At which share of S replaced by Se does the density of Mg2GaAgS4 (Pmn2_1) reach 4.282 g/cm³, within 0.050 g/cm³? PET-MAD-S 1.6 calculations in UPET 0.3.1 answer this. The entries for this crystal cover 0, 37.5, 50, 87.5 and 100 % and no other settings.

At 37.5 %, the starting point, the result is 3.761 g/cm³.
The value lies below the target, and a probe at 87.5 % follows to find the direction. It returns 4.269 g/cm³.
The result meets the target of 4.282 g/cm³ within the tolerance. The search is complete.